Candidates for a target minimum direct gap among crystals of 5 elements

Which of 15 crystals of 5 elements has a minimum direct gap of 0.821 eV within 0.100 eV? Candidates are calculated one at a time with r2SCAN in the unnamed code.

Known mean nearest-neighbour distances of the candidates, from earlier calculations, are as follows.

| candidate | structure | mean nearest-neighbour distance (Å) |
|---|---|---|
| BaSrZn2S2O2 | Amm2 | 2.260 |
| YNbSiGeSe8 | I-4m2 | 2.398 |
| RbLiTaNbO6 | R3m | 2.001 |
| CaLaAgTeO6 | F-43m | 2.139 |
| Sc3Al3Ga5BN12 | P31m | 1.874 |
| BaSrZrTiO6 | Pmm2 | 2.113 |
| Sr2CaGa3Si3H3 | R3 | 2.087 |
| Zr2HfSnS2O6 | Fmm2 | 2.076 |
| Zn2Cd2TeSe2S | P3m1 | 2.507 |
| BaSrHfTiO6 | F-43m | 2.160 |
| ZnCuAgSnS4 | I-4 | 2.360 |
| KLaZrTiO6 | P2/m | 2.121 |
| RbBe2BO3F2 | R32 | 1.602 |
| KLiNbSbO6 | R3 | 2.048 |
| Sc2Al2Ga2InN7 | Imm2 | 2.114 |

Earlier results for crystals of 5 elements show that a larger mean nearest-neighbour distance mostly goes with a smaller minimum direct gap. This guides the choice among crystals of 5 elements.

The search starts with CaLaAgTeO6, which gives 0.667 eV.

Since the value falls short of the target, BaSrZrTiO6 is chosen next for its smaller mean nearest-neighbour distance of 2.113 Å. Result: 3.234 eV.

The result is above the target, so the next candidate has a larger mean nearest-neighbour distance: KLaZrTiO6, at 2.121 Å. It gives 2.945 eV.

After three runs, the search ends with no crystal found. On the evidence and the guiding rule, the required mean nearest-neighbour distance lies between 2.121 Å and 2.139 Å, and no remaining candidate has a mean nearest-neighbour distance in that range. The nearest value obtained was that of CaLaAgTeO6, 0.667 eV.